## Screening films that contain aluminium for a target ionisation energy

Using r2SCAN+D4 in the unnamed plane-wave code, candidates from 10 films that contain aluminium are calculated one after another to find an ionisation energy of 6.22 eV, within 0.06 eV.

Each candidate's band gap, known from earlier calculations, appears in the following table.

| candidate | crystal structure | film | band gap (eV) |
|---|---|---|---|
| Al2BN3(100) | Cmc2_1 | 4.5 Å | 2.23 |
| AlGaIn2P4(010) | Cm | 10.0 Å | 1.38 |
| GaAlAs2(11-20) | P3m1 | 4.0 Å | 2.21 |
| GaAlP2(11-20) | P3m1 | 11.7 Å | 1.85 |
| AlGaAsP(010) | Cm | 5.9 Å | 0.68 |
| AlN(11-20) | wurtzite | 9.4 Å | 3.60 |
| LaAlO3(11-20) | R-3c | 10.7 Å | 4.26 |
| Sr3Al2O6(101) | I4/mmm | 7.4 Å | 2.97 |
| AlP(10-10) | wurtzite | 6.7 Å | 2.16 |
| Li3Al2GaO6(010) | C2/m | 12.8 Å | 4.16 |

Earlier results for films that contain aluminium show that those with a larger band gap mostly have a higher ionisation energy, and this guides the choice. For AlGaAsP(010), the first candidate, the ionisation energy comes out as 5.60 eV. Too low. Next comes GaAlP2(11-20), whose band gap is larger, at 1.85 eV, and its result is 5.80 eV. Since the result is below the target, the next candidate has a larger band gap. The choice is Sr3Al2O6(101) (2.97 eV), which gives 4.75 eV. With Sr3Al2O6(101), the result moves away from the target, so the band gap cannot be all that matters. The search proceeds. With the result too low, LaAlO3(11-20) is chosen for its larger band gap of 4.26 eV. It yields 6.45 eV. A straight line through the last two results puts the target at a band gap of about 4.09 eV. Of those left, Li3Al2GaO6(010) comes nearest (4.16 eV), and it gives 6.22 eV. That value lies close enough to 6.22 eV, and this crystal ends the search after five runs.